Setting the pressure so that TaSe2 (R3m) has the required mean nearest-neighbour distance

We seek the pressure at which TaSe2 (R3m) has a mean nearest-neighbour distance of 2.594 Å (tolerance 0.002 Å). The mean nearest-neighbour distance is calculated with rev-vdW-DF2, using CP2K. Only 0, 2, 4, 6 and 8 GPa may be used as settings for the runs.

At 0 GPa the result is 2.608 Å. So far the result is too high, and pressure usually brings the atoms closer together. This points to 4 GPa, where we obtain 2.588 Å. A straight line through the last two runs reaches the target at about 2.8 GPa. The nearest available setting is 2 GPa, which gives 2.598 Å. Between the neighbouring settings 2 GPa and 4 GPa the result passes 2.594 Å, but neither comes within the tolerance. The best available is 2 GPa, giving 2.598 Å. Drawing a straight line between the two results, the target would be reached at about 2.8 GPa.